We seek the biaxial strain in the (001) plane at which Sr2SnO4 (I4/mmm) has a strain normal to the plane of -1.249 %, within 0.100 %. The answer comes from r2SCAN calculations in VASP. Only the settings -2, -1, +1 and +2 % are available for runs.

At +1 %, the first run yields -0.626 %.

The current result is too high. Because a crystal that is stretched in a plane usually gets thinner across it, the search turned to +2 %, which gave -1.230 %. This is within the tolerance, and the search ends.